Using VASP 6.6.1 with PBE, we search for the share of Cu replaced by Mg at which the lattice parameter a of Cu2O (Pn-3m) equals 4.37 Å to within 0.01 Å. The settings open to us are limited to 0, 6.25, 12.5 and 25 %, so only these can be considered.

We begin at 25 %, which gives 4.41 Å.

Too high at the first, end-of-range setting. That leaves settings on one side only. The next, 6.25 %, gives 4.34 Å.

If we draw a straight line through the last two results, it meets the target near 14.3 %. We therefore run at 12.5 %, the closest available setting, and obtain 4.37 Å.

Since this falls within the tolerance, the search ends after three runs.

All runs described above are summarised in the next table, in the order in which they were made.

| share replaced (%) | a (Å) |
|---|---|
| 25 | 4.41 |
| 6.25 | 4.34 |
| 12.5 | 4.37 |